Among 11 crystals that contain cadmium, one with a minimum optical phonon frequency of 29.4 cm⁻¹, within 2.0 cm⁻¹, is sought. Candidates are calculated one at a time with r2SCAN in the unnamed code.

Earlier calculations supply the following values of volume per atom:

| candidate | structure | volume per atom (Å³) |
|---|---|---|
| Zn3CdSe4 | P3m1 | 24.19 |
| CdHgTeS | R3m | 30.45 |
| Al3Cd | P-6m2 | 17.58 |
| CaMg2ZnCd2S6 | Cm | 24.29 |
| Al4CdAs4Se | R3m | 23.85 |
| Mg2CdSeS2 | Cmc2_1 | 24.63 |
| CdCo6Hg2Si3 | Cmmm | 12.53 |
| Zn3CdTe2Se2 | P3m1 | 27.14 |
| Mg5CdS6 | C2/m | 18.12 |
| CdAg2SiSe4 | I-42m | 25.72 |
| MgCdSe2 | R3m | 27.54 |

For crystals that contain cadmium, earlier results link a larger volume per atom to lower values of minimum optical phonon frequency in most cases, which guides the choice of candidate.

1. For CdCo6Hg2Si3, the first candidate, the minimum optical phonon frequency is 78.1 cm⁻¹.
2. This is more than the target, which points toward a larger volume per atom. Al4CdAs4Se, with 23.85 Å³, gives 37.2 cm⁻¹.
3. Linear estimate from the last two results: a volume per atom of about 26.01 Å³. Next is CdAg2SiSe4, nearest at 25.72 Å³, giving 27.4 cm⁻¹.

Being close enough to 29.4 cm⁻¹, this crystal ends the search.